## Search for a target band gap among crystals of four elements

Among 10 crystals of four elements, a crystal is sought whose band gap equals 0.60 eV, within 0.10 eV. Each candidate is calculated in turn with PBEsol in the unnamed code.

Known from earlier calculations, the formation energy of the candidates is as follows.

| candidate | formation energy (eV/atom) |
|---|---|
| YSc2AlO6 (P-6m2) | −3.28 |
| MgCd4Te4Se (R3m) | −0.50 |
| PdRu3Si3Ge (Pm) | −0.56 |
| SiGeSn2O8 (P-1) | −1.94 |
| Al3InAsP3 (Pmm2) | −0.44 |
| Ca2ZrVO6 (P4/mmm) | −2.93 |
| InPd4Sn2Sb (I4/mmm) | −0.25 |
| ZrHfTi2O8 (I-4m2) | −3.24 |
| Ni3MoSi2Ge2 (Pm) | −0.33 |
| Y6AlInN8 (C2/m) | −1.45 |

Among crystals of four elements, a higher formation energy has mostly gone with a smaller band gap in earlier results. The choice of candidate follows this.

1. The search starts with InPd4Sn2Sb, whose band gap is found to be 0.00 eV.
2. This is too low, so a crystal with a lower formation energy comes next: MgCd4Te4Se, whose formation energy is −0.50 eV/atom. It gives 0.55 eV.

Since its value falls within the tolerance, this crystal is the one sought.